# Locating a wanted mean nearest-neighbour distance among crystals that contain germanium

Among 14 crystals that contain germanium, one with a mean nearest-neighbour distance of 1.9803 Å within 0.0400 Å is the goal. We compute the mean nearest-neighbour distance candidate by candidate with LDA in CP2K. We already know the mean atomic mass of every candidate and list it below.

```
candidate,mean atomic mass (u)
Ga2Ge2O5 (P-3m1),40.52
Ge2As2Te4S (R3m),93.06
Al2Ge2Te5 (P-3m1),93.02
GeSnSb4Te8 (R-3m),121.37
MnCoGe (P6_3/mmc),62.17
InGe2SbTe5 (P3m1),113.32
GeSn3Se8 (P2/m),88.38
Si6GePb2C7 (P3m1),46.23
CdGe2I6 (P-3m1),113.23
Si3Ge3C2 (P3m1),40.77
GeSn2C2 (Imm2),66.81
GeSnTeSe (R3m),99.48
LaGe2 (P6/mmm),94.72
Si2Ge9Sn (Cm),69.05
```

Earlier results indicate that, within crystals that contain germanium, the mean nearest-neighbour distance is mostly larger where the mean atomic mass is higher. This trend guides the selection. For the first candidate, InGe2SbTe5, the calculation gives 2.8942 Å. Since the value is too high, the search moves to Si6GePb2C7, whose mean atomic mass is lower at 46.23 u. Its result is 1.9560 Å. This crystal is the one the search looks for, so the search ends.